The volume per atom of K4Na4SiGe3As8 (C2) as a function of biaxial strain in the (001) plane

At which biaxial strain in the (001) plane does the volume per atom of K4Na4SiGe3As8 (C2) come to 27.960 Å³, within 0.050 Å³? We answer this with calculations using PBE in VASP 6.6.1. The settings available for the runs were -3.6, -2.4, -1.2 and 0 %, and no others.

Our first run is at 0 %, and it comes out at 28.928 Å³.
The value so far is too high. Since stretching a crystal usually gives it more volume, the next setting should lie on the side that corrects this, so we try −2.4 %, which gives 28.257 Å³.
From the last two runs, a linear estimate gives about −3.5 %. We take the nearest available setting, −3.6 %, and obtain 27.938 Å³.
The result is within the tolerance, so the search is complete after three runs in total.

To keep track of them, the runs are listed here in the same order in which they were done.

| strain (%) | volume per atom (Å³) |
|---|---|
| 0 | 28.928 |
| −2.4 | 28.257 |
| −3.6 | 27.938 |